# Searching among crystals that contain palladium for a crystal with a target elastic constant C11

The elastic constant C11 is to be calculated with PET-OMat-S in UPET, one crystal at a time, until one of 11 crystals that contain palladium is found with a value of 243 GPa, within 3 GPa. Before the search starts, the mean nearest-neighbour distance of the candidates is already available from earlier calculations. The values are collected here.

| candidate | structure | mean nearest-neighbour distance (Å) |
|---|---|---|
| Ta2PdO6 | P4_2/mnm | 2.02 |
| PdMoSi2 | P4/mmm | 2.61 |
| CoPdSi2 | P4/mmm | 2.48 |
| HfPdGe | half-Heusler | 2.66 |
| Mn2NiPd | P4/mmm | 2.58 |
| NiPdSi | P6_3/mmc | 2.43 |
| Cu7Pd | Fm-3m | 2.59 |
| La2Al3Ga3Pd4 | P6/mmm | 2.74 |
| CuPd | CsCl type | 2.61 |
| Sr2PdWO6 | Fm-3m | 2.15 |
| Pd2Ir2SiGe | P-6m2 | 2.54 |

For crystals that contain palladium, earlier results suggest that the mean nearest-neighbour distance and the elastic constant C11 mostly move in opposite directions. Candidates with a larger mean nearest-neighbour distance are therefore expected to have a lower elastic constant C11.

1. CuPd is calculated first, and its elastic constant C11 is 169 GPa.
2. The value is too low, so the search turns to a smaller mean nearest-neighbour distance: Sr2PdWO6, at 2.15 Å, gives 238 GPa.
3. Because the last result falls short of the target, Ta2PdO6 is taken next for its smaller mean nearest-neighbour distance of 2.02 Å. Its result is 244 GPa.

This value satisfies the tolerance, and the search among the crystals stops with this one.